Search among crystals of space group Cmcm for a specified volume per atom

For a set of 11 crystals of space group Cmcm, a candidate with a volume per atom of 11.86 Å³, within 0.80 Å³, was sought. The calculations were performed with GPAW and PBEsol, one candidate at a time.

The following table gives the known mean atomic mass for each candidate.

```json
[
  {"candidate": "HfNi", "mean atomic mass (u)": 118.6},
  {"candidate": "Al6Ni", "mean atomic mass (u)": 31.5},
  {"candidate": "LaCrGe2", "mean atomic mass (u)": 84.0},
  {"candidate": "MgSnH3", "mean atomic mass (u)": 29.2},
  {"candidate": "MgZnHF3", "mean atomic mass (u)": 24.6},
  {"candidate": "MgHfH3", "mean atomic mass (u)": 41.2},
  {"candidate": "NbV2C", "mean atomic mass (u)": 51.7},
  {"candidate": "BaS2", "mean atomic mass (u)": 67.2},
  {"candidate": "Fe2PbS3", "mean atomic mass (u)": 69.2},
  {"candidate": "CsAuSe", "mean atomic mass (u)": 136.3},
  {"candidate": "C", "mean atomic mass (u)": 12.0}
]
```

The choice of the next candidate was based on earlier results for crystals of space group Cmcm, according to which a higher mean atomic mass is mostly accompanied by a larger volume per atom.

1. The search was started with MgZnHF3, giving 10.78 Å³.
2. A crystal with a higher mean atomic mass was required, since the result was too low. For MgSnH3, with 29.2 u, the calculation yielded 12.02 Å³.

This crystal matches the target of 11.86 Å³ within the tolerance and was accordingly taken as the result of the search.